Selecting from point defects in crystals that contain germanium by substitution energy

This search identifies, among 12 point defects in crystals that contain germanium, a crystal whose substitution energy equals 2.13 eV within 0.10 eV, calculating one candidate at a time (PBEsol, VASP 6.6.1).

The change in volume per atom of each candidate is known from earlier calculations, as listed below.

| candidate | crystal structure | defect | change in volume (%) |
|---|---|---|---|
| Si2GeC | R3m | Ga-doped, cell of 28 atoms | 2.9 |
| Si2GeSn | P-4m2 | Bi-doped, +2% biaxial strain in the (001) plane, cell of 32 atoms | 0.4 |
| GeN2 | Pa-3 | C-doped, cell of 24 atoms | 1.3 |
| Zr3Ge3N8 | R-3m | O-doped, cell of 28 atoms | 0.5 |
| Ti5Ge3 | P6_3/mcm | Mg-doped, cell of 32 atoms | 0.6 |
| Si3GeO8 | P-4 | Al-doped, cell of 24 atoms | 5.4 |
| Si4GeC3 | P-4m2 | P-doped, cell of 32 atoms | 3.6 |
| Hf2Ge | I4/mcm | In-doped, cell of 24 atoms | 1.9 |
| ScTaSiGeO8 | I-4m2 | Nb-doped, cell of 48 atoms | 0.0 |
| Si3Ge3N8 | P3 | Ga-doped, cell of 28 atoms | 0.8 |
| Si3GeC4 | P3m1 | As-doped, cell of 32 atoms | 4.7 |
| Si5GeSn2 | R3m | Al-doped, cell of 32 atoms | 0.6 |

The choice is guided by earlier results for point defects in crystals that contain germanium: those with a larger change in volume per atom mostly have a higher substitution energy.

First, Ga-doped Si3Ge3N8 is calculated: 1.25 eV. The value is too low. In-doped Hf2Ge, with a larger change in volume per atom (1.9 %), gives 2.14 eV. This crystal is the one sought, and the search ends.